## Effect of biaxial strain in the (100) plane on the density of Cd4PbSeS4 (I-4m2)

We want the biaxial strain in the (100) plane at which Cd4PbSeS4 (I-4m2) has a density of 5.283 g/cm³, to within 0.010 g/cm³. The runs below use SevenNet-l3i5+D3(BJ) in SevenNet 0.13.0. Only the settings -3, -1.5, 0, +1.5 and +3 % can be used here, so any value in between has to be judged from these runs.

We start at 0 %. This gives 5.153 g/cm³.

At this point the result is too low. It is known that stretching a crystal usually lowers its density. Following that, the next run uses −1.5 %, and the value there is 5.222 g/cm³.

A linear estimate from the last two runs puts the target near −2.8 %. We run at −3 %, the closest available setting, and get 5.288 g/cm³.

This is acceptably close to the target of 5.283 g/cm³, so the search is complete.

For reference, every run is collected in the following table in the order it was carried out.

```
strain (%)  density (g/cm³)
0                     5.153
−1.5                  5.222
−3                    5.288
```